The minimum direct gap of 12 crystals with the zinc-blende structure is calculated one by one with PBEsol in Elk until one comes to 0.959 eV within 0.100 eV. All crystal structures are those relaxed with PBE before the present runs. Candidates listed with their known mean atomic mass:

| candidate | mean atomic mass (u) |
|---|---|
| AlP | 29 |
| MgSe | 52 |
| PbSe | 143 |
| ScN | 29 |
| ZnSe | 72 |
| ZnTe | 96 |
| AlN | 20 |
| BAs | 43 |
| SnC | 65 |
| CdTe | 120 |
| TiGe | 60 |
| AlAs | 51 |

Earlier results for crystals with the zinc-blende structure show that those with a higher mean atomic mass mostly have a smaller minimum direct gap. This trend guides the choice of candidates, and it applies only to crystals with the zinc-blende structure.

A first calculation for ScN yields 2.359 eV. Above target, so a higher mean atomic mass is needed. ZnSe, at 72 u, gives 1.034 eV. This matches the target of 0.959 eV within the tolerance, so the crystal is the one looked for.